# Locating a crystal with a set mean nearest-neighbour distance among crystals of two elements

Sought: one of 14 crystals of two elements with a mean nearest-neighbour distance of 2.7992 Å, within 0.0400 Å. Candidates are calculated one at a time with LDA in SIESTA. For all candidates the mean atomic mass is known and listed below.

| candidate | structure | mean atomic mass (u) |
|---|---|---|
| SnS2 | Fd-3m | 60.9 |
| SiO2 | Fd-3m | 20.0 |
| ZrS2 | P4_2/nmc | 51.8 |
| LiGa | Fd-3m | 38.3 |
| MoN | zinc blende | 55.0 |
| BSe | P-3m1 | 44.9 |
| TiO2 | Pbca | 26.6 |
| Si5Ge | P3m1 | 35.5 |
| CaGe2 | CdI2 type | 61.8 |
| InAg3 | Cu3Au type | 109.6 |
| GeS | rock salt | 52.3 |
| Zr3N4 | I-43d | 47.1 |
| SiGe | P-6m2 | 50.4 |
| NbN | NiAs type | 53.5 |

The choice is guided by earlier results for crystals of two elements: a higher mean atomic mass usually comes with a larger mean nearest-neighbour distance. Zr3N4 is calculated first and gives 2.0548 Å. The result lies below the target, so InAg3 is tried next, as its mean atomic mass is higher (109.6 u). It gives 2.9061 Å. Too high. Next is a crystal with a lower mean atomic mass: CaGe2, at 61.8 u. It gives 2.6742 Å. The three runs ended without a result for 2.7992 Å. No untried candidate has a mean atomic mass between 61.8 u and 109.6 u, the range in which the results and the search rule place the wanted crystal. The closest was InAg3, with 2.9061 Å.